Which strain along [0001] under uniaxial stress gives the wanted uniaxial stress for Hg5Se4S (R3m)

Target: a uniaxial stress of 0.5 GPa for Hg5Se4S (R3m), within 0.1 GPa. The setting to vary is the strain along [0001] under uniaxial stress. All runs use PET-MAD-S 1.6 in UPET 0.3.1. Only -2, -1, +1 and +2 % can be used. Other settings are not available for runs.

First run: at +2 %, the value is 1.1 GPa. The value so far is too high. It is known that more stretching needs more tensile stress. The next setting is therefore -1 %. It gives -0.5 GPa. A straight line through the last two runs reaches the target at about +0.9 %. The nearest available setting is +1 %. It gives 0.5 GPa. This lies within the tolerance. The search took three runs.